# Which of the crystals of space group Pm-3m meets the maximum zone-centre phonon frequency without LO shift requirement

Which of 10 crystals of space group Pm-3m has a maximum zone-centre phonon frequency without LO shift of 489.3 cm⁻¹, within 10.0 cm⁻¹? To answer this, the maximum zone-centre phonon frequency without LO shift is calculated with PBEsol in Quantum ESPRESSO for one candidate after another.

Previous calculations provide the mean nearest-neighbour distance for all candidates, summarised here.

| candidate | mean nearest-neighbour distance (Å) |
|---|---|
| Ca3SnS | 2.834 |
| Al3NiN | 2.103 |
| Sr3SbN | 2.778 |
| MgNi3B | 2.067 |
| ZrW3N4 | 2.182 |
| Ca3SnSe | 2.917 |
| Ca3SnO | 2.584 |
| Ta3AlC | 2.301 |
| Ti3AlGe | 2.504 |
| Ti3PbB | 2.329 |

The selection is guided by a trend seen in earlier results for crystals of space group Pm-3m: a larger mean nearest-neighbour distance mostly comes with a lower maximum zone-centre phonon frequency without LO shift.

First, Ca3SnO is calculated, giving 296.1 cm⁻¹. The result is below the target. We therefore move to a crystal with a smaller mean nearest-neighbour distance, namely ZrW3N4 (2.182 Å), which gives 532.1 cm⁻¹. A linear estimate puts the target at a mean nearest-neighbour distance of about 2.255 Å. Of the remaining crystals, Ta3AlC comes closest with 2.301 Å, and its calculation gives 717.7 cm⁻¹. For Ta3AlC, the value moved away from the target rather than toward it. The mean nearest-neighbour distance is therefore not all that counts, and the search goes on. Since the value is too high, the next choice is Ti3AlGe, with a larger mean nearest-neighbour distance of 2.504 Å. The result is 495.9 cm⁻¹. This is the crystal the search was looking for.